Which of the single layers that contain selenium has the wanted minimum direct gap

This search covers 13 single layers that contain selenium. The target is a minimum direct gap of 1.0 eV, within 0.1 eV, and each candidate gets its own r2SCAN+D3(BJ) run in VASP.

Here is the mean nearest-neighbour distance of each candidate, taken from earlier calculations.

```
candidate,mean nearest-neighbour distance (Å)
NbRhTe2Se2,2.5748
Sb4Te4SeS,2.8691
W4Se7S,2.4881
Sb6Te7Se2,2.9150
HfSnSe2S2,2.5995
W3MoSeS7,2.4131
Pt4Se7S,2.4693
GaTlTeSe,2.6567
WMo2Se3S3,2.4388
HfSn2Se5S,2.6515
Hf3SeS5,2.5498
HfPt3Te4Se4,2.5973
Pt2SnSe4S2,2.4651
```

We use a trend from earlier results for single layers that contain selenium: where the mean nearest-neighbour distance is larger, the minimum direct gap is mostly smaller. First candidate: GaTlTeSe, with 1.6 eV. Above target. Sb4Te4SeS has a larger mean nearest-neighbour distance, 2.8691 Å, and gives 1.0 eV. The result meets the target of 1.0 eV, so this is our crystal.